Goal: the biaxial strain in its plane where NbS2 (single layer)'s density of states near the Fermi level comes to 0.92 states/eV per atom, within 0.01 states/eV per atom. Calculations are done with PBEsol in VASP. Runs are possible only at 0, +1.5, +3 and +6 %.

We begin at 0 % and get 0.84 states/eV per atom. The first run sat at an end of the range. Its value was too low. So only the settings on one side are left. We try +1.5 % next and get 0.88 states/eV per atom. Draw a straight line through the last two results. It meets the target near +3.0 %. So the next run is at +3 %, which gives 0.92 states/eV per atom. The value lies within the tolerance, so we stop.